## Finding the strain along [001] under uniaxial stress that gives Hf3NbO8 (Cmmm) a chosen volume per atom

The aim is to find the strain along [001] under uniaxial stress at which the volume per atom of Hf3NbO8 (Cmmm) reaches 10.65 Å³, within 0.01 Å³. Calculations with r2SCAN in the unnamed plane-wave code are used to answer this. The choice is limited to -2, -1, 0, +1 and +2 %, because runs were possible only at these settings.

A first run at 0 % results in 10.67 Å³.

Up to this point the value was too high. It is known that stretching a crystal usually gives it more volume, so the search moved to −2 % and obtained 10.62 Å³.

A straight line through the last two runs reaches the target at about −0.8 %. The nearest available setting is −1 %, which gives 10.64 Å³.

The difference from the target is within the tolerance, and the search was complete after three runs.